**Search for the biaxial strain in the (0001) plane that gives GaIn2Te2Se (P3m1) a target volume per atom**

The question is at which biaxial strain in the (0001) plane the volume per atom of GaIn2Te2Se (P3m1) reaches 26.182 Å³, within 0.050 Å³. Calculations with PBEsol in VASP 6.6.1 answer it. Only the settings -4.5, -3, -1.5 and 0 % are available for runs.

At −4.5 %, the first run gives 25.130 Å³. The current value is too low. It is known that stretching a crystal usually gives it more volume. The next setting is chosen on that basis. The run uses −1.5 %. It gives 25.857 Å³. A linear estimate from the last two runs gives about −0.2 %. The closest setting available is 0 %. The run there gives 26.168 Å³. This matches the target of 26.182 Å³ closely enough. The search ends.

Below, the runs are listed in the order in which they were carried out.

\begin{tabular}{lr}
\hline
strain (\%) & volume per atom (Å³) \\
\hline
-4.5 & 25.130 \\
-1.5 & 25.857 \\
0 & 26.168 \\
\hline
\end{tabular}